### The mean nearest-neighbour distance of Sb2Te3 (R-3m) as a function of pressure: work so far

Using PBE+D3(BJ) in VASP 6.6.1, we search for the pressure that brings the mean nearest-neighbour distance of Sb2Te3 (R-3m) to 2.95 Å, accepting any result within 0.01 Å. The calculations can be done at 0, 2, 4, 6 and 8 GPa and at no other settings.

The search begins at 0 GPa, with a result of 3.04 Å.

Our current value was too high. Physics helps here: pressure usually brings the atoms closer together. That fixes the side of the next setting, 2 GPa, and the run there gave 3.01 Å.

A straight line through the last two runs reaches the target at about 6.0 GPa. The nearest setting available is 6 GPa, and it gives 2.97 Å.

From a linear estimate through the last two points, the target lies near 8.0 GPa. We ran the closest available setting, 8 GPa, and obtained 2.95 Å.

That result falls inside the tolerance, and the search ends after four runs.